Determination of the strain along [001] under uniaxial stress at which SnPbO3 (Amm2) attains a prescribed density

The strain along [001] under uniaxial stress at which the density of SnPbO3 (Amm2) reaches 8.672 g/cm³, within 0.009 g/cm³, is determined from calculations with PBE in VASP. Only the settings -3, -2, -1 and 0 % could be sampled in the runs.

The search is started at -1 %, which yields 8.689 g/cm³. The last value was found to be too high. This points to the side of 0 %, because stretching a crystal usually lowers its density, and a value of 8.643 g/cm³ was obtained with that setting. The results for -1 % and 0 %, two adjacent settings, lie on either side of 8.672 g/cm³, and both lie outside the tolerance. -1 % gives the closest value, 8.689 g/cm³. A linear estimate between the two results places the target at about -0.6 %.